This search addresses the biaxial strain in the (0001) plane at which MgZn3S4 (P3m1) attains an in-plane stress of 0.98 GPa (tolerance 0.20 GPa), using the unnamed plane-wave code at the r2SCAN+D3(BJ) level. Calculations were restricted to -1.5, -0.75, +0.75 and +1.5 %.

A value of -2.31 GPa results from the initial calculation at -1.5 %.

+0.75 % was tried next, because the value so far was too low and more stretching needs more tensile stress. It gave 1.09 GPa. The target of 0.98 GPa is thus met within the tolerance, and no further runs were required.